### Picking one of the crystals of space group P4/mmm by its Young's modulus

Among 13 crystals of space group P4/mmm, we are looking for one whose Young's modulus is 71.9 GPa, to within 10.0 GPa. Each candidate is calculated in turn with PET-OMAD-S in UPET 0.3.1. Here are the values of mean nearest-neighbour distance for the candidates, known from earlier calculations.

| candidate | mean nearest-neighbour distance (Å) |
|---|---|
| CaLaSn6 | 3.31 |
| GePbSe2 | 2.94 |
| AgSe3 | 2.58 |
| ScGaN2 | 2.18 |
| AlCu | 2.60 |
| TiTa4Ru5 | 2.69 |
| HfTa3C4 | 2.22 |
| ZrTiN2 | 2.20 |
| Sr2CuCBr | 2.50 |
| MgZnSe2 | 2.68 |
| SrLa | 3.74 |
| Ca2CdCuS4 | 2.71 |
| HgSnSe2 | 2.88 |

Earlier results for crystals of space group P4/mmm show that those with a larger mean nearest-neighbour distance mostly have a lower Young's modulus. We use this to guide the choice among the candidates. The first candidate is HfTa3C4, and its Young's modulus comes out at 408.7 GPa. Too high. The next candidate should have a larger mean nearest-neighbour distance, so we pick CaLaSn6, with 3.31 Å, and get 50.4 GPa. We are too low, which points to a crystal with a smaller mean nearest-neighbour distance. With 2.94 Å, GePbSe2 fits, and it gives 66.2 GPa. This crystal matches the target of 71.9 GPa, so the search ends after three runs.